**Crystals of space group Pm-3m: picking a crystal by its maximum zone-centre phonon frequency without LO shift**

Among 13 crystals of space group Pm-3m, you look for a maximum zone-centre phonon frequency without LO shift of 99.9 cm⁻¹, with a tolerance of 20.0 cm⁻¹. The calculations run one by one in VASP 6.6.1 with r2SCAN. The following table shows, for each candidate, the volume per atom that earlier calculations report.

```
candidate  volume per atom (Å³)
Pd3PtSi8                  16.02
Li3BrO                    12.38
GaCd3N                    19.40
NiPd3Si8                  15.27
Y3InN                     22.25
Sn4Se3S                   26.34
Ti3AlC                    14.51
Ga4N                      15.84
Pb3SbN                    26.23
Lu3TlC                    21.58
Mg3ZnS4                   17.19
Mn3RhN                    10.34
Cr3GaN                    11.00
```

Earlier results for crystals of space group Pm-3m show that a larger volume per atom mostly goes with a lower maximum zone-centre phonon frequency without LO shift. We use this to choose the next candidate.

1. For Ti3AlC, the first candidate, you obtain 694.4 cm⁻¹.
2. Since the value exceeds the target, Sn4Se3S comes next, with a larger volume per atom of 26.34 Å³. It gives 92.3 cm⁻¹.

That matches the target of 99.9 cm⁻¹, and the search ends after two runs.